Among 14 crystals of space group C2, we searched for one with a band gap of 1.72 eV to within 0.20 eV. Each candidate was calculated in turn with r2SCAN as implemented in GPAW.

The following table lists the mean atomic mass, which is known for every candidate.

```
candidate    mean atomic mass (u)
Ti4Al3Si4Ge                 38.12
Hf3TaSiGe                  136.19
Sc2TaNbO8                   40.98
ZrHf5N2                    126.46
Na2TaNbO6                   41.58
La2TaNbO8                   56.64
Ti2SnO6                     34.49
Zn6Te5Se                    92.44
Y2TaNbO8                    48.30
Cd2Hg3Te4Se                141.60
Cd2SeS                      83.96
Zn2Si2As3P                  55.33
Ta4Ru3Os                   152.16
ZrHf5O2                    126.96
```

In earlier results for crystals of space group C2, crystals whose mean atomic mass is higher mostly have a smaller band gap. We rely on this trend when selecting candidates.

The first calculation, for Y2TaNbO8, gave 4.14 eV. To lower the result, the next candidate needed a higher mean atomic mass. Zn6Te5Se, with 92.44 u, gave 1.70 eV. It is therefore the crystal that was looked for. The search required two runs.